The aim here is to find the biaxial strain in the (111) plane at which TaC (rock salt) attains a mean nearest-neighbour distance of 2.2098 Å, to within 0.0020 Å. The answer comes from calculations with r2SCAN, run in VASP 6.6.1. Within this study, a crystal can be computed at -3.6, -2.4, -1.2 and 0 % only.

An initial run is made at -1.2 %, and it gives 2.2222 Å. It is well established that stretching a crystal usually moves its atoms apart. As the current result was too high, the setting -3.6 % was the sensible next choice, and it returned 2.2005 Å. On a linear estimate from the last two runs, the target lies near -2.6 %. The nearest setting on offer is -2.4 %, with a result of 2.2111 Å. That is close enough to the target of 2.2098 Å, so the search stops after three runs.

The following table summarises each of these runs in turn, from the first to the last.

| strain (%) | mean nearest-neighbour distance (Å) |
|---|---|
| -1.2 | 2.2222 |
| -3.6 | 2.2005 |
| -2.4 | 2.2111 |